Search over strain along [001] under uniaxial stress for a target uniaxial stress in Al (fcc)

Using VASP 6.6.1 with PBE, we locate the strain along [001] under uniaxial stress at which Al (fcc) reaches a uniaxial stress of 1.375 GPa to within 0.200 GPa. The available settings are limited to -2, -1, +1 and +2 %.

A first run at -2 % gives a value of -1.866 GPa. The current value is too low. Since more stretching needs more tensile stress, the next run uses -1 % and gives -1.277 GPa. The value moves toward the target but does not reach it. We go further, to +2 %, and obtain 1.698 GPa. The target lies between the results at -1 % and +2 %, so we next run +1 %, which lies between them. It gives 0.829 GPa. None of the available settings gives a result within the tolerance. The results for the neighbours +1 % and +2 % enclose the target of 1.375 GPa, and +2 % lies nearest with 1.698 GPa. Interpolating linearly between them gives roughly +1.6 % for the target.